Target: mean nearest-neighbour distance of ZrMoN2 (P-6m2) equal to 2.129 Å, tolerance 0.002 Å. Variable: biaxial strain in the (0001) plane. Method: PBE. Program: Quantum ESPRESSO. Runs are available only at the following settings: -0.5, 0, +0.5 and +1 %.

The initial calculation at 0 % yields 2.109 Å. The current result is too low. It is known that stretching a crystal usually moves its atoms apart. Accordingly, +0.5 % is chosen next. Result: 2.119 Å.

From a linear estimate the target lies at about +1.00 %. At +1 %, the nearest available setting, the value is 2.130 Å. The search is terminated: the tolerance is satisfied after three runs.